# Finding the pressure that gives KNbSe3 (R3m) its wanted volume per atom

We ask at which pressure the volume per atom of KNbSe3 (R3m) reaches 25.34 Å³, within 0.10 Å³, and answer this with calculations using r2SCAN in VASP. Runs are available at 0, 1.5, 3 and 4.5 GPa and at no other settings.

A first run at 0 GPa returns 27.66 Å³. The search now has a value that is too high. Because pressure lowers the volume per atom, it turns to 3 GPa, and this run produces 26.00 Å³.

The linear estimate from the last two runs points to about 4.2 GPa. We run the nearest available setting, 4.5 GPa, and obtain 25.39 Å³. This meets the target of 25.34 Å³ within the tolerance, so no further runs are needed.